### Pressure needed for a target change in volume per atom in C (diamond)

Search over pressure for C (diamond). Goal: change in volume per atom = -0.4 % within 0.1 %. Runs: Tersoff, LAMMPS. Runs are available only at 2, 4, 6 and 8 GPa.

Run 1, at 4 GPa: -0.9 %. Too low. One run does not show the direction, so a second run at 8 GPa: -1.8 %.

From a linear fit to the last two runs, target near 1.8 GPa. Closest setting 2 GPa gives -0.5 %. This is within the tolerance around the target of -0.4 %, so the search ends here after three runs.